We are looking for a crystal with a minimum direct gap of 3.886 eV, give or take 0.300 eV, among 14 crystals that contain silicon. Each candidate is calculated in turn with B3LYP, using VASP. The geometries used here come from an earlier relaxation with PBEsol.

The mean atomic mass of every candidate is already known and is listed below.

| candidate | mean atomic mass (u) |
|---|---|
| SiGeO4 (Cmmm) | 27.45 |
| SiPbC2 (P6_3mc) | 64.83 |
| Si2GeN4 (Pm) | 26.40 |
| Mg2SiO4 (I-42d) | 20.10 |
| SiGe3 (R3m) | 61.49 |
| Si2CO6 (C222) | 18.24 |
| SiO2 (C2/c) | 20.03 |
| Si4Ge5Sn (I-4m2) | 59.42 |
| Si2Ge (P3m1) | 42.93 |
| SnSiO4 (Cmmm) | 35.13 |
| Si3N4 (Fd-3m) | 20.04 |
| Si2Sn (P3m1) | 58.29 |
| SiGe3 (P3m1) | 61.49 |
| Si4GePbN8 (F-43m) | 36.02 |

Among crystals that contain silicon, a higher mean atomic mass has mostly gone with a smaller minimum direct gap in earlier results. The search uses this as a guide.

1. The calculation for SiGeO4, the first candidate, gives 5.396 eV.
2. That is too high, so a crystal with a higher mean atomic mass is next: Si4GePbN8, whose mean atomic mass is 36.02 u. It gives 3.726 eV.

That matches the target of 3.886 eV. Search closed after two runs.